Search over strain along [001] under uniaxial stress for a target density of KSi2BO6 (P2_12_12_1)

For KSi2BO6 (P2_12_12_1), the strain along [001] under uniaxial stress is varied until the density comes to 2.678 g/cm³ within 0.005 g/cm³. Method: PBEsol, program: the unnamed code. Runs are possible only at the following settings: -3, -1.5, 0, +1.5 and +3 %.

Run 1, at 0 %: 2.729 g/cm³. Result so far: too high. It is known that stretching a crystal usually lowers its density. Accordingly, +3 % was run next and gave 2.675 g/cm³.

This falls within the tolerance, so no further settings were tried. For exactly 2.678 g/cm³, interpolation between runs gives about +2.83 %.